The biaxial strain in the (0001) plane at which the in-plane stress of ZnHgSeS (R3m) reaches 0.946 GPa, within 0.100 GPa, is sought here by calculations with PBEsol in SIESTA 5.4.2. The settings considered here are restricted to -1, -0.5, +0.5 and +1 %.

The search is begun at +0.5 %, where 0.460 GPa is found.

It is known that more stretching needs more tensile stress. With the current value too low, the calculation was therefore repeated at +1 %, which yielded 0.944 GPa. The result is therefore sufficiently close to the target of 0.946 GPa, and no further runs were needed.